Searching crystals of space group P4mm that contain oxygen for a target effective electron mass

Which of 12 crystals of space group P4mm that contain oxygen has an effective electron mass of 0.343 mₑ, within 0.020 mₑ? We calculate the effective electron mass one candidate at a time with r2SCAN in GPAW 26.7.0. Earlier calculations give the band gap of each candidate, listed below.

| candidate | band gap (eV) |
|---|---|
| MgSnO3 | 1.9 |
| SnPbO3 | 2.1 |
| BaHfSnPbO6 | 3.2 |
| Ba2HfTiO6 | 2.9 |
| WTeO6 | 1.3 |
| NaPb2BiO6 | 0.6 |
| ZrSnO3 | 1.6 |
| ZrTiGe2O6 | 1.7 |
| PbZrO3 | 2.6 |
| Ba2ZrTiO6 | 2.8 |
| MgZrO3 | 2.9 |
| ZrHfGe2O6 | 1.7 |

In earlier results for crystals of space group P4mm that contain oxygen, band gap and effective electron mass mostly rise together: a larger band gap tends to mean a larger effective electron mass.

For MgZrO3, the first candidate, we obtain 0.462 mₑ. Since the result is above the target, we pick a crystal with a smaller band gap, namely PbZrO3 (2.6 eV). It gives 0.334 mₑ. That is a hit: PbZrO3 gives 0.334 mₑ, close enough to 0.343 mₑ, found after two runs.